## Effect of biaxial strain in the (0001) plane on the maximum zone-centre phonon frequency without LO shift of GaAlAs2 (P3m1)

At which biaxial strain in the (0001) plane does the maximum zone-centre phonon frequency without LO shift of GaAlAs2 (P3m1) equal 348.36 cm⁻¹, within 0.80 cm⁻¹? The question is answered by PBEsol calculations in VASP 6.6.1. Calculations can be carried out only at the following settings: -2, -1, 0, +1 and +2 %.

The initial run is made at 0 % and gives 354.52 cm⁻¹. Since the value is too high and its dependence on the setting is not yet known, a further run is made at -2 %. It gives 368.26 cm⁻¹. The straight line through the two most recent points crosses the target at about +0.9 %. A run at +1 %, the nearest available setting, gives 350.14 cm⁻¹. Since the last step moved toward the target without reaching it, the setting is taken further, to +2 %, giving 346.35 cm⁻¹. For +1 % the result was 350.14 cm⁻¹, the closest obtained to the target of 348.36 cm⁻¹. It nevertheless lies outside the tolerance, as does the result for the other neighbouring setting, and no setting between +1 % and +2 % is available. Linear interpolation between them gives about +1.5 %.

All calculations described above are summarized below in chronological order.

```
strain (%),"max. phonon at Γ, no LO shift (cm⁻¹)"
0,354.52
-2,368.26
1,350.14
2,346.35
```